# Finding the pressure that gives Al2GaAs2P (P3m1) a set volume per atom

VASP calculations with PBEsol guide the search. The target is a volume per atom of 21.985 Å³ for Al2GaAs2P (P3m1), within 0.030 Å³. We vary the pressure. We can run the calculation only at 0, 0.5, 1 and 2 GPa.

Run one uses 2 GPa and yields 21.451 Å³.

Our current result is too low. Because pressure lowers the volume per atom, we choose 1 GPa next. That run gives 21.713 Å³.

A straight line through the last two runs reaches the target at about −0.04 GPa. The nearest available setting is 0 GPa. It gives 21.992 Å³.

We are within the tolerance now, and the search stops after three runs.